Task: among 10 crystals that contain lead, find one whose minimum direct gap is 1.51 eV, within 0.03 eV. Candidates are computed one after another. We use LDA in GPAW 26.7.0 with local orbitals. The geometry of each crystal was first relaxed with r2SCAN+rVV10.

The following table shows the mean atomic mass for each candidate. These values are known in advance.

<table>
<tr><th>candidate</th><th>structure</th><th>mean atomic mass (u)</th></tr>
<tr><td>CdPbO2</td><td>P4/nmm</td><td>87.9</td></tr>
<tr><td>YPbPI2</td><td>P-6m2</td><td>116.2</td></tr>
<tr><td>Pb2TeSe</td><td>Pmn2_1</td><td>155.2</td></tr>
<tr><td>Pb4Te2SeS</td><td>Pm</td><td>149.4</td></tr>
<tr><td>Pb4Se3S</td><td>Pmm2</td><td>137.2</td></tr>
<tr><td>Pb4TeSe2S</td><td>Pm</td><td>143.3</td></tr>
<tr><td>BePbS2</td><td>P-6m2</td><td>70.1</td></tr>
<tr><td>SnPbSeS</td><td>Amm2</td><td>109.2</td></tr>
<tr><td>ScPbPI2</td><td>P-6m2</td><td>107.4</td></tr>
<tr><td>Pb8Te3Se4S</td><td>Pm</td><td>149.3</td></tr>
</table>

Among crystals that contain lead, a higher mean atomic mass mostly goes with a smaller minimum direct gap. Earlier results show this. We use it to pick the next candidate.

The first calculation is for Pb2TeSe. It yields 0.47 eV.

The result lies below the target. So we move to a lower mean atomic mass. CdPbO2, with 87.9 u, gives 1.51 eV.

This crystal fits. The search is complete after two runs.